The aim is to find the biaxial strain in the (010) plane for which K2Li8TaNbO10 (P1) has a mean nearest-neighbour distance of 1.9480 Å, to within 0.0006 Å. Calculations with LDA, carried out in Quantum ESPRESSO 7.5, serve this purpose. The set of permitted settings comprises -0.8, 0, +0.8 and +1.6 % and nothing beyond these.

The first run, at 0 %, gives 1.9530 Å. The result so far is too high. The relation that stretching a crystal usually moves its atoms apart determines the side on which the search continues, and the calculation at -0.8 % yields 1.9482 Å. The target is thereby reached within the tolerance, and the search closes after two runs.